# Finding the biaxial strain in the (0001) plane that gives AlGaO3 (R3m) a target strain normal to the plane

This search looks for the biaxial strain in the (0001) plane that brings the strain normal to the plane of AlGaO3 (R3m) to 1.164 % within 0.100 %, using CP2K 2026.2 with PBE+D4. The set of settings that can be run is fixed to -2, -1, +1 and +2 %.

To begin, we calculate at +1 %. The result is -0.538 %. So far the value is too low, and a crystal that is stretched in a plane usually gets thinner across it. That points to -2 % as the next setting, and it gives 1.201 %. That is close enough to 1.164 %, and the search ends after two runs. Interpolated between runs, the setting for exactly 1.164 % comes to about -1.94 %.